Calculations with PBEsol in VASP are used to find out at which biaxial strain in the (001) plane the mean nearest-neighbour distance of MnNiSb (half-Heusler) equals 2.533 Å, within 0.001 Å. Only the following settings are available for runs: 0, +0.75, +1.5 and +2.25 %.

The run at +2.25 % comes first and gives 2.541 Å.

Our current result is too high. We know that stretching a crystal usually moves its atoms apart, and this tells us to move to +1.5 %. There the value is 2.533 Å. The value falls within the tolerance, so no further runs are needed. In all, the search took two runs.